Runs in the unnamed plane-wave code with r2SCAN are used to find the strain along [11-20] under uniaxial stress at which the volume per atom of ScAlN2 (R-3m) comes to 9.871 Å³, to within 0.009 Å³. No setting other than 0, +1, +2 and +3 % can be run.

A first run is made at +3 %. It gives 9.995 Å³.
The value so far is too high. Since stretching a crystal usually gives it more volume, the next setting is +2 %, on the side this points to. It gives 9.934 Å³.
A straight line through the last two runs reaches the target at about +1.0 %. The nearest available setting, +1 %, gives 9.874 Å³.
The result is within the tolerance. The search is complete after three runs.